Which pressure gives AlGa5N6 (Cm) a mean nearest-neighbour distance of 1.9208 Å, within 0.0020 Å? Calculations with BLYP+D3(BJ) in SIESTA 5.4.2 settle this. We pick the answer from 0, 2.5, 5 and 7.5 GPa, because those are the only settings we can run.

At 0 GPa, the first calculation yields 1.9411 Å. The current value is too high. Physics tells us that pressure usually brings the atoms closer together. On that basis we pick 2.5 GPa next and get 1.9324 Å. From the last two runs, a linear estimate gives about 5.8 GPa. The nearest setting we can use is 5 GPa, and it gives 1.9240 Å. The direction is right but the step falls short. A run at 7.5 GPa gives 1.9162 Å. No setting reaches 1.9208 Å within the tolerance. The target lies between the results for 5 GPa and 7.5 GPa, but neither comes close enough. The closest is 5 GPa, with 1.9240 Å. A straight line between the two results reaches 1.9208 Å at about 6.0 GPa.